Among 13 crystals that contain tin, we look for one with a density of 8.0 g/cm³, within 0.3 g/cm³. Each candidate is calculated in turn, using PET-OMAD-S in UPET. The mean atomic mass is already known for every candidate and is listed below.

| candidate | structure | mean atomic mass (u) |
|---|---|---|
| InAu2Sn | P-6m2 | 156.87 |
| Ge3SnSb4 | P-3m1 | 102.95 |
| SiGe10Sn4C | Pm | 77.58 |
| Ag3Au3Sn2 | Pmm2 | 143.99 |
| NaSn | P4/mmm | 70.85 |
| MgSnTeSe | R3m | 87.40 |
| SiGe4Sn3 | Amm2 | 84.34 |
| Si3Sn | P3 | 50.74 |
| InCu6Sn | P4/mmm | 76.85 |
| SiSnC | Cm | 52.94 |
| Si4SnC | P1 | 40.51 |
| Cd3SnTe4 | I4/mmm | 120.79 |
| ZnAl2SnN4 | Pm | 36.76 |

In earlier results for crystals that contain tin, candidates with a higher mean atomic mass have mostly had a higher density, which points the search in a useful direction.

The first candidate is Ag3Au3Sn2, with a density of 12.7 g/cm³.

That is too high, so next we take a crystal with a lower mean atomic mass: SiGe10Sn4C, whose mean atomic mass is 77.58 u. It gives 5.5 g/cm³.

Fitting a straight line to the last two results gives a mean atomic mass of about 100.64 u for the target. The best match left is Ge3SnSb4, with 102.95 u, and it gives 6.9 g/cm³.

A straight line through the last two results puts the target at a mean atomic mass of about 122.88 u. Of the candidates left, Cd3SnTe4 comes nearest (120.79 u), and it gives 7.2 g/cm³.

It is worth recording where this search finishes. The bounds on the mean atomic mass are 120.79 u and 143.99 u, fixed by the results so far and by the guiding rule, and no untried crystal falls between them. The best we managed was 7.2 g/cm³, for Cd3SnTe4, after four runs in total.